# Selection of a crystal from crystals that contain lithium by its minimum direct gap

This section identifies a crystal among 8 crystals that contain lithium whose minimum direct gap equals 3.4 eV within 0.1 eV. Each candidate is calculated in turn with LDA+U in SIESTA 5.4.2. Earlier calculations give the following values of volume per atom for the candidates.

```
candidate	volume per atom (Å³)
LiV4BiO12 (P-1)	11.4
Li2TiPbO4 (I-4m2)	12.2
Li8TiSnO8 (Amm2)	10.0
LiCuO (I4/mmm)	10.8
Li8ZrSnO8 (Amm2)	10.3
Li8GeSnO8 (Amm2)	9.8
Li8SiSnO8 (Amm2)	9.5
Li8SnPbO8 (Amm2)	10.5
```

The choice of candidates follows a trend seen in earlier results for crystals that contain lithium. In these, a larger volume per atom usually comes with a smaller minimum direct gap.

1. The search begins with Li8SnPbO8, which yields 1.8 eV.
2. To bring the value up, we move to Li8SiSnO8, which has a smaller volume per atom (9.5 Å³). Its result is 3.4 eV.

The value matches the target of 3.4 eV within the tolerance, so this crystal ends the search after two runs.